The share of As replaced by Sb that brings the formation energy of Mg3As2 (Pn-3m) to -0.518 eV/atom ± 0.010 eV/atom is sought, using r2SCAN in the unnamed code. Only the following settings are available for runs: 0, 25, 50, 75 and 100 %.

The search begins at 75 %, with a result of -0.441 eV/atom.

The result exceeds the target. A second run at 25 %, to find the direction, gives -0.557 eV/atom.

A straight-line estimate gives about 42 %. The nearest setting, 50 %, yields -0.497 eV/atom.

Look at 25 % and 50 %. No other setting lies between them. The target of -0.518 eV/atom falls between their results. But both results miss the tolerance. So the search ends with 50 % as the closest, at -0.497 eV/atom. Drawing a straight line between the two results gives about 41 %.